The strain along [11-20] under uniaxial stress at which TaSi3C4 (P3m1) reaches a given mean nearest-neighbour distance

At what strain along [11-20] under uniaxial stress does the mean nearest-neighbour distance of TaSi3C4 (P3m1) come to 1.9366 Å, within 0.0002 Å? This is answered by calculations with PBE, carried out in VASP. The settings covered by the runs are -3, -1.5, 0, +1.5 and +3 %. No other settings can be checked with this data.

A first run is made at +3 %. It gives 1.9373 Å. The value so far is too high. Since stretching a crystal usually moves its atoms apart, the next run uses +1.5 %, which gives 1.9367 Å. This is within the tolerance, and the search ends after two runs.